# Solution: choosing the share of C replaced by N that gives SnC (zinc blende) its wanted distance to the site's neighbours

Problem: at which share of C replaced by N does the distance to the site's neighbours of SnC (zinc blende) reach 2.2116 Å, within 0.0005 Å? Calculations with SevenNet-l3i5 in SevenNet 0.13.0 answer this. Only the following settings are available: 0, 6.25, 12.5 and 25 %.

Run one is made at 25 % and gives 2.2137 Å. Result of the first run: too high, at an extreme setting. That leaves the settings on one side only. Next: 12.5 %, which gives 2.2136 Å. Since the last step helped but fell short, 6.25 % comes next. It gives 2.2119 Å. Since this lies within the tolerance of the target value, no further runs are needed.